You wanted to know at which strain along [010] under uniaxial stress FeCo (C2/m) has a volume per atom of 11.462 Å³, to within 0.008 Å³. I ran EAM in LAMMPS at several settings to find out. Only 0, +1.5, +3 and +4.5 % are available as settings for these runs.

Starting at 0 %, the calculation gave 11.358 Å³.

With the current value too low, and given that stretching a crystal usually gives it more volume, the sensible next step was +1.5 %. It produced 11.412 Å³.

From a linear estimate through the last two runs, the target should be at about +2.9 %. At +3 %, the nearest available setting, the result was 11.466 Å³.

This lands close enough to the target of 11.462 Å³, and the search ended after three runs.